We search 12 crystals that contain vanadium for one with a volume per atom of 15.96 Å³, within 0.30 Å³, computing candidates one by one with PBEsol in the unnamed code.

The table below lists the mean atomic mass of each candidate, which is already known.

| candidate | structure | mean atomic mass (u) |
|---|---|---|
| V2ZnAl5 | Cmmm | 37.77 |
| VPb2AsO6 | P4/mmm | 63.63 |
| VO2 | P4_2/mnm | 27.65 |
| VNiAg | Imm2 | 72.50 |
| TaVSi2P2 | P4mm | 58.34 |
| Ba2VAsO6 | Amm2 | 49.65 |
| HfTiV2O8 | Pmmm | 38.02 |
| VW2Ge6 | C2/m | 94.93 |
| Zr4VCr2N7 | C2/m | 44.13 |
| Ti2VC3 | I4/mmm | 30.45 |
| Ti5VO10 | Amm2 | 28.14 |
| V4Fe4Bi3As | P-43m | 94.08 |

Guiding the search is a trend seen earlier in crystals that contain vanadium, whose members with a higher mean atomic mass mostly show a larger volume per atom.

Starting from HfTiV2O8, the calculated volume per atom is 10.59 Å³. Too low. Moving to a higher mean atomic mass, we try V4Fe4Bi3As (94.08 u) and get 15.89 Å³. That matches the target of 15.96 Å³, and the search among crystals stops here.